Which of these 13 crystals that contain cobalt has a formation energy of -1.14 eV/atom, within 0.05 eV/atom? The formation energy is calculated with r2SCAN in VASP 6.6.1, one candidate at a time. The table below lists the mean nearest-neighbour distance of each candidate, taken from earlier calculations.

| candidate | structure | mean nearest-neighbour distance (Å) |
|---|---|---|
| CoNiPt | I4mm | 2.524 |
| Co3PdSi3Ge | R3 | 2.340 |
| CdCo4O5 | I-4m2 | 1.992 |
| Mn4Co8Pb3Sb | Pm-3m | 2.589 |
| Co5Pd3 | Amm2 | 2.521 |
| CoNiRu2Si4 | Cmmm | 2.462 |
| YNbCoAu | Amm2 | 2.655 |
| Co2NiPd2Si10 | Immm | 2.324 |
| CoPd3 | C2/c | 2.664 |
| TlCoF3 | P4/mmm | 2.220 |
| Mn4Fe8CoNi3 | I4mm | 2.471 |
| NbCo2Ir | Heusler | 2.608 |
| TiV3Co8 | P-4m2 | 2.450 |

Among crystals that contain cobalt, a larger mean nearest-neighbour distance has mostly gone with a higher formation energy in earlier results. That is a useful guide for picking the next candidate.

1. The search starts with CoPd3, which gives -0.01 eV/atom.
2. Too high. Moving to a smaller mean nearest-neighbour distance, the next choice is Co3PdSi3Ge (2.340 Å), which yields -0.29 eV/atom.
3. Since the result is above the target, a crystal with a smaller mean nearest-neighbour distance comes next. CdCo4O5, at 1.992 Å, gives -1.11 eV/atom.

That is close enough to -1.14 eV/atom, which makes this the crystal the search was after.